At which biaxial strain in the (001) plane does the volume per atom of LiBiTeO6 (Imma) reach 15.938 Å³, within 0.020 Å³? Calculations with PET-OMat-S+D3(BJ) in UPET answer this. We can compute results at 0, +0.5, +1 and +1.5 %, and at no other setting.

A first run at 0 % gives 15.790 Å³. The current result is too low. Because stretching a crystal usually gives it more volume, the search turned to +0.5 %, which gave 15.901 Å³. The last step went the right way but not far enough. So the next run is at +1.5 %, further on. It gives 16.093 Å³. The results at +0.5 % and +1.5 % lie on either side of the target. The next setting, +1 %, lies between them. It gives 15.997 Å³. No setting meets the target of 15.938 Å³. It falls between the results for +0.5 % and +1 %, which are neighbours. Both miss the tolerance. +0.5 % comes closest, at 15.901 Å³. Linear interpolation places the target near +0.69 %.